Data on Mn4ZnO8 (C2/m): biaxial strain in the (001) plane and the resulting density

The question is which biaxial strain in the (001) plane gives Mn4ZnO8 (C2/m) a density of 4.401 g/cm³, within 0.005 g/cm³. It is answered by calculations with CHGNet 0.3.0, carried out in the chgnet package. Calculations are available only at the following settings: 0, +0.8, +1.6 and +2.4 %.

Starting at +2.4 %, the result is 4.328 g/cm³. As the result to date is too low, and because stretching a crystal usually lowers its density, the search moves to +0.8 %. This gives 4.401 g/cm³. That is close enough to 4.401 g/cm³, and no further runs are made. In total two runs were needed.